Calculations with MACE-MPA-0 in MACE are run on one candidate at a time to find which of 14 crystals of space group R3m that contain nitrogen has an elastic constant C12 of 63.14 GPa, within 6.00 GPa. Earlier calculations supply the formation energy for the candidates, tabulated here.

\begin{tabular}{lr}
\hline
candidate & formation energy (eV/atom) \\
\hline
Al3In2As3N2 & -0.2219 \\
HfV4CN4 & -1.0571 \\
MgSnN2 & -0.2952 \\
Ga2In3AsN4 & -0.0265 \\
HfAlCN & -0.8728 \\
Ti2Nb2VN5 & -1.3042 \\
Zr2Hf2N3 & -1.5171 \\
TiAlCN & -0.8293 \\
AlInSbN & -0.0666 \\
YSc2AlN4 & -1.6202 \\
ZrAlCN & -0.7700 \\
Al2PN & -0.7809 \\
CdGeN2 & 0.2508 \\
CuTeCN & 0.2442 \\
\hline
\end{tabular}

Among crystals of space group R3m that contain nitrogen, a higher formation energy has mostly gone with a lower elastic constant C12 in earlier results. The choice follows this.

1. First comes HfAlCN. Its elastic constant C12 is 187.20 GPa.
2. Above target. Next is CdGeN2, whose formation energy is higher, at 0.2508 eV/atom. It returns 65.30 GPa.

Close enough to 63.14 GPa, so this crystal is the one looked for.